## Crystals of space group R3 that contain oxygen: search for a set band gap

Calculations with G0W0@PBE in VASP were made for one candidate after another, to find among 10 crystals of space group R3 that contain oxygen one with a band gap of 6.6 eV within 0.1 eV. The geometries used here came from an earlier relaxation with PBEsol. The candidates and their known values of mean atomic mass were as follows.

| candidate | mean atomic mass (u) |
|---|---|
| Sc2GaInO6 | 37.0 |
| ZrTiCd2O6 | 46.0 |
| ZnCdGe2O6 | 41.9 |
| ZnCdSi2O6 | 33.0 |
| LaScAlGaO6 | 37.7 |
| MgCdSn2O6 | 47.0 |
| Sc3GaO6 | 30.1 |
| MgZnGeSnO6 | 37.7 |
| NaTa2AgO6 | 58.9 |
| Li2NbBiO6 | 41.2 |

For crystals of space group R3 that contain oxygen, earlier results showed that the band gap was mostly smaller where the mean atomic mass was higher. The search made use of this. The first candidate was Li2NbBiO6, with a band gap of 2.7 eV. The result fell short of the target, and Sc3GaO6, whose mean atomic mass was 30.1 u, was chosen for its lower mean atomic mass. It gave 6.5 eV. This crystal was the one sought, and no further candidates were examined.